Here we search for the pressure that brings the density of In4As3P (R3m) to 5.734 g/cm³ within 0.020 g/cm³, using PBEsol in VASP. The available settings are 0, 1, 2 and 4 GPa, and no others can be used for a run.

The starting run at 0 GPa comes out at 5.392 g/cm³.

The current value is too low, and since pressure raises the density, we choose 2 GPa for the next run. It yields 5.567 g/cm³.

Drawing a straight line through the last two points, we expect the target at about 3.9 GPa. At 4 GPa, the nearest setting we can use, the result is 5.728 g/cm³.

This matches the target of 5.734 g/cm³ within the tolerance, so the search stops after three runs.

The following table summarises the runs discussed so far, from first to last.

```
pressure (GPa),density (g/cm³)
0,5.392
2,5.567
4,5.728
```